Finding the pressure that gives LuYGaN3 (Imm2) the wanted mean nearest-neighbour distance

We're searching for the pressure that gives LuYGaN3 (Imm2) a mean nearest-neighbour distance of 2.2544 Å, plus or minus 0.0020 Å, by running PBE in VASP at several settings. We can only run the calculation at a fixed set of settings, namely 0, 3, 6, 9 and 12 GPa.

We start at 0 GPa and get 2.2677 Å. The value so far is too high. We know that pressure usually brings the atoms closer together, so the next setting should lie on the side that corrects this. That points to 6 GPa, which gives 2.2437 Å. Using a straight line through the two latest runs, we'd expect the target at about 3.3 GPa. We run the nearest setting, 3 GPa, and get 2.2553 Å. That is within the tolerance, so the search ends here, after three runs.